This section searches 11 films that contain tellurium for one whose ionisation energy is 5.38 eV, within 0.04 eV. Each candidate is calculated separately with PBEsol in VASP 6.6.1. These calculations used structures relaxed in advance with PBE. The table below lists the band gap of each candidate as obtained in earlier calculations.

| candidate | crystal structure | film | band gap (eV) |
|---|---|---|---|
| Rb2TeCl6(111) | Fm-3m | 18.3 Å | 2.7 |
| In2TeS(100) | Pmn2_1 | 8.5 Å | 1.1 |
| As2Te3(100) | C2/m | 20.9 Å | 0.5 |
| CdSnTeSe(11-20) | R3m | 8.7 Å | 0.7 |
| GaCuTe2(110) | I-42d | 8.6 Å | 0.9 |
| Bi2TeO2(101) | I4/mmm | 3.8 Å | 0.9 |
| CdHgTeSe(11-20) | – | 9 Å, Te at the surface | 1.1 |
| ZnBe3TeSe2S(010) | Cm | 11.4 Å | 1.6 |
| GaInTeSe(100) | C2 | 12.7 Å | 0.8 |
| Cd3Te2S(100) | I-4m2 | 6.8 Å | 1.2 |
| Zn4CdTe5(100) | I-4m2 | 8.9 Å | 1.5 |

In selecting candidates, use was made of the observation that films that contain tellurium with a larger band gap mostly have a higher ionisation energy, according to earlier results.

Starting with GaInTeSe(100), the calculated value is 5.12 eV. This result is too low, so a crystal with a larger band gap is taken next: In2TeS(100), with 1.1 eV. It gives 5.34 eV. Its value lies within the tolerance, and it is thus the crystal sought.